### Screening of films that contain oxygen for a chosen electron affinity

One at a time, 10 films that contain oxygen are calculated with HSE06 in the unnamed plane-wave code until one gives an electron affinity of 4.81 eV within 0.20 eV. Crystal structures were relaxed beforehand with LDA. The table below lists the band gap of each candidate, known from earlier calculations.

| candidate | crystal structure | film | band gap (eV) |
|---|---|---|---|
| Ga2O3(001) | C2/m | 22.3 Å | 3.021 |
| LaYO3(001) | C2/m | 5.7 Å | 4.530 |
| CdO(10-10) | wurtzite | 15.5 Å | 1.166 |
| TiO2(110) | rutile | 12.9 Å | 3.717 |
| Sr2HfSnO6(100) | I4/m | 11.3 Å | 4.437 |
| LuTaO4(010) | Pc | 15.1 Å | 5.410 |
| ZrTi3O8(100) | Cmmm | 9.7 Å | 3.082 |
| CaMoO4(001) | I4_1/a | 11.1 Å | 4.806 |
| La2YScO6(010) | Cm | 3.7 Å | 4.245 |
| ScInO3(0001) | R-3 | 14.2 Å | 4.663 |

Guided by earlier results for films that contain oxygen, in which a larger band gap mostly accompanies a smaller electron affinity, the search picks candidates accordingly.

The calculation for La2YScO6(010) comes first and returns 1.09 eV. Since the value is too low, CdO(10-10) is tried next, having a smaller band gap of 1.166 eV. It yields 5.10 eV. Next is Ga2O3(001), whose band gap of 3.021 eV is larger. Its result is 4.85 eV. Since this agrees with the target of 4.81 eV, the search ends with this crystal.